### On locating a prescribed refractive index among crystals of space group R3m

The following question is considered: which of 14 crystals of space group R3m has a refractive index of 2.80, within 0.05? The refractive index is obtained with PBEsol in VASP 6.6.1, one candidate after another.

Values of the minimum direct gap are available from earlier calculations for all candidates and are summarised in the following table.

| candidate | minimum direct gap (eV) |
|---|---|
| LiCNO | 4.81 |
| HfGeO3 | 3.58 |
| BaSrZr2O6 | 3.27 |
| NaAgBrCl | 2.20 |
| VCu3SeS3 | 1.35 |
| AuCSN | 1.48 |
| ZrGe2SnO6 | 2.65 |
| LiBrO3 | 3.56 |
| GaBN2 | 3.31 |
| HfPbO3 | 2.94 |
| RbO3F | 2.37 |
| Al4GaP5 | 2.10 |
| YAlN2 | 2.49 |
| HfSnO3 | 2.62 |

The selection makes use of the observation, from earlier results for crystals of space group R3m, that a larger minimum direct gap is mostly accompanied by a lower refractive index.

1. A value of 1.70 results for LiBrO3, the first candidate.
2. The value is too low. The next candidate is therefore VCu3SeS3, whose minimum direct gap is smaller, at 1.35 eV, and for which 2.80 is obtained.

This crystal meets the target of 2.80 within the tolerance and is thus the one that was sought. The search required two runs.